Biaxial strain in the (100) plane as a handle on the band gap of AlIn2N3 (Cmc2_1)

The goal is to find the biaxial strain in the (100) plane at which the band gap for AlIn2N3 (Cmc2_1) comes to 1.64 eV, within 0.02 eV. I ran HSE06@PBE calculations in GPAW 26.7.0 at several settings. For the geometries, I used structures that had already been relaxed with PBEsol, a different method. Keep in mind that runs are only possible at 0, +0.75, +1.5 and +2.25 %, so the answer has to be one of those settings.

First run: +2.25 %, giving 1.42 eV. That first value was too low, and because it came from the setting at the edge of the range, there's just one direction left to try. +1.5 % came next and gave 1.53 eV. The linear estimate from the last two runs is about +0.75 %. I used the nearest available setting, +0.75 %, and got 1.64 eV. Good enough, as it's inside the tolerance, and the search ends there.